## Finding a suitable mean nearest-neighbour distance among crystals of space group P-4m2

I wanted to find out which of 11 crystals of space group P-4m2 had a mean nearest-neighbour distance of 2.34 Å, within 0.04 Å. The candidates were calculated one at a time with r2SCAN in the unnamed plane-wave code.

The following table lists the candidates with their mean atomic mass, which did not need to be calculated.

| candidate | mean atomic mass (u) |
|---|---|
| ScAlN2 | 25 |
| In3AgAs2Se2 | 95 |
| Ge3Sn | 84 |
| LaTaO4 | 64 |
| CsRb3Pt2Cl12 | 67 |
| Hf2AgSb3 | 138 |
| ZrHfO4 | 56 |
| La2AgAuSb4 | 134 |
| Si3GeO8 | 24 |
| Na2ZnHgAs2 | 77 |
| Ni2AsBr | 68 |

Since earlier results for crystals of space group P-4m2 mostly paired a higher mean atomic mass with a larger mean nearest-neighbour distance, this was used to decide which candidate to try.

First, La2AgAuSb4 was calculated, giving a mean nearest-neighbour distance of 3.03 Å. To bring the value down, a candidate with a lower mean atomic mass was needed. The choice was Na2ZnHgAs2, at 77 u, and its result was 2.82 Å. Because the result was too high, the search turned to a lower mean atomic mass. ScAlN2, with a mean atomic mass of 25 u, gave 1.97 Å. A linear estimate from the last two results placed the target at a mean atomic mass of about 48 u. The nearest candidate left was ZrHfO4 (56 u), which gave 2.07 Å. Because the result was too low, the search turned to a higher mean atomic mass. Ni2AsBr, with a mean atomic mass of 68 u, gave 2.32 Å. This crystal was therefore the one sought, found after five runs.